**Searching crystals of space group I4/mmm for a target band gap**

There are 12 crystals of space group I4/mmm to choose from. We want a band gap of 3.85 eV, with a tolerance of 0.20 eV. VASP 6.6.1 computes one candidate at a time with HSE06. Each candidate's mean nearest-neighbour distance was calculated before. The values are listed here.

| candidate | mean nearest-neighbour distance (Å) |
|---|---|
| MgGe2SeS2 | 2.683 |
| TaAl3 | 2.708 |
| Rb2K2Br2O | 2.910 |
| Ba2ZrO4 | 2.249 |
| TiAl3 | 2.699 |
| Sr2HfSe4 | 2.708 |
| Ba2HfSe2S2 | 2.750 |
| Sr2SiO4 | 2.027 |
| Ba2HfSe4 | 2.778 |
| Ca2NiN2 | 2.032 |
| Ca2ZrO4 | 2.089 |
| WSi2 | 2.578 |

Among crystals of space group I4/mmm, a larger mean nearest-neighbour distance mostly goes with a smaller band gap. Earlier results show this. We use it to pick the next candidate. The first candidate is Ca2ZrO4. Its band gap comes out as 4.66 eV. Too high. The next candidate needs a larger mean nearest-neighbour distance. We take Ba2ZrO4, at 2.249 Å. The result is 4.63 eV. The value is too high. We choose WSi2, whose mean nearest-neighbour distance is larger, at 2.578 Å. It returns 0.00 eV. Result: no crystal found. According to the rule that guided the search, the mean nearest-neighbour distance should fall between 2.249 Å and 2.578 Å. The untried candidates all lie outside this range. The nearest value came from Ba2ZrO4, with 4.63 eV. In total, three runs were made.